We search 12 crystals that contain antimony for a transverse speed of sound of 1.93 km/s, within 0.05 km/s, calculating one candidate at a time with MACE-MPA-0 in MACE 0.3.16.

For reference, the table lists the volume per atom of each candidate, taken from earlier calculations.

| candidate | volume per atom (Å³) |
|---|---|
| Al2In5Sb7 (R3m) | 34.25 |
| GaBSbP (P3m1) | 19.92 |
| Lu3Sb2S (P-3m1) | 25.15 |
| AlIn2Sb2P (I-4m2) | 30.57 |
| In3SbAs2 (Imm2) | 31.77 |
| GaIn2SbAs2 (I-4m2) | 29.80 |
| Al2GaInSbAs3 (Cm) | 26.41 |
| KSrNbSbO6 (F-43m) | 14.11 |
| Nb2SbC (P6_3/mmc) | 16.11 |
| In4SbAsN2 (P3m1) | 23.49 |
| AlGa2InSb4 (Cm) | 31.28 |
| AlGa2SbN2 (Cm) | 17.97 |

Among crystals that contain antimony, a larger volume per atom has mostly gone together with a lower transverse speed of sound in earlier results. This trend, which we apply only within crystals that contain antimony, guides our choice. The first candidate is AlGa2InSb4, whose transverse speed of sound comes out at 2.15 km/s. That is too high, so the next candidate should have a larger volume per atom: Al2In5Sb7, with 34.25 Å³, which gives 1.90 km/s. With 1.90 km/s, Al2In5Sb7 meets the target of 1.93 km/s, and the search ends after two runs.